### Determination of the biaxial strain in its plane at which Bi2Se3 (single layer) attains a specified band gap

The biaxial strain in its plane at which the band gap of Bi2Se3 (single layer) reaches 0.734 eV, within 0.020 eV, is sought. It is determined by calculations with PBE in GPAW 26.7.0. Runs are limited to the following settings: 0, +1, +2 and +3 %.

The initial run is carried out at +2 % and gives 0.681 eV.
This is too low. Since one run does not show which direction to take, a second run is made at +1 %, giving 0.764 eV.
Between the neighbouring settings +1 % and +2 % no further setting is available, and the target of 0.734 eV falls between their results. Neither result is within the tolerance. The best approximation is 0.764 eV, obtained at +1 %. By interpolation along a straight line, the target would be reached at about +1.4 %.